Here we have 9 crystals that contain copper. We want one whose density is 11.57 g/cm³, give or take 0.20 g/cm³. The runs use r2SCAN in the unnamed plane-wave code, one candidate at a time.

The known values of the mean atomic mass are these:

```
candidate      structure  mean atomic mass (u)
In2Cu          CdI2 type                    98
CuRu3              P-6m2                    92
AlCu2Mo3          P4/mmm                    74
AlGaCu2SeS3           P1                    50
BeCu2        cubic Laves                    45
Cu2Ag        cubic Laves                    78
Cu4AuSn            F-43m                    95
La2CuAg           P4/mmm                   112
CuAgAuSn            Pmmm                   122
```

For crystals that contain copper, earlier results link mean atomic mass and density. Where the mean atomic mass is higher, the density is mostly higher too. This helps us pick candidates.

The search begins with AlCu2Mo3, which gives 8.69 g/cm³.

The value is below the target. Next comes In2Cu, whose mean atomic mass is higher at 98 u. The result is 7.90 g/cm³.

The result for In2Cu moved away from the target, against the rule of thumb. So the mean atomic mass is not all that counts. We continue the search. As the result falls short of the target, the search turns to a crystal with a higher mean atomic mass, namely CuAgAuSn (122 u), and obtains 11.65 g/cm³.

The result is close enough to 11.57 g/cm³, and the search stops here.